### Search over pressure for a target minimum direct gap of CdPbS2 (R3m)

At which pressure does the minimum direct gap of CdPbS2 (R3m) reach 1.443 eV, within 0.010 eV? Calculations with PW91 in SIESTA are used to find it. Structure relaxation was done separately, with PBE, before these calculations. Calculations are limited to 0, 2, 4 and 6 GPa.

The search begins at 0 GPa, which gives 1.500 eV. Because the first run sat at the edge of the range and its value was too high, the search can only move in one direction. 4 GPa is next and yields 1.383 eV. From the last two runs, a linear estimate gives roughly 1.9 GPa. The closest setting that can be used is 2 GPa. It yields 1.449 eV. This is within the tolerance, and the search ends after three runs.